Problem: for IrRuSiGe (P4mm), which biaxial strain in the (001) plane brings the in-plane stress to -2.546 GPa within 0.400 GPa? Each trial is a PBEsol calculation in the unnamed plane-wave code. Runs are possible only at -1, -0.5, +0.5 and +1 %.

Start at +1 %: the result is 2.991 GPa. With the value too high and given that more stretching needs more tensile stress, the search moves to +0.5 %. Result: 1.549 GPa. The last two runs, joined by a straight line, meet the target at about -0.92 %. At -1 %, the nearest setting, the result is -3.586 GPa. Drawing a straight line through the last two points puts the target near -0.70 %. We run the nearest setting, -0.5 %, and get -1.672 GPa. Between -1 % and -0.5 % the result passes -2.546 GPa, but no available setting lies within the tolerance. Best: -0.5 %, giving -1.672 GPa. A straight line through the two results gives about -0.73 % for -2.546 GPa.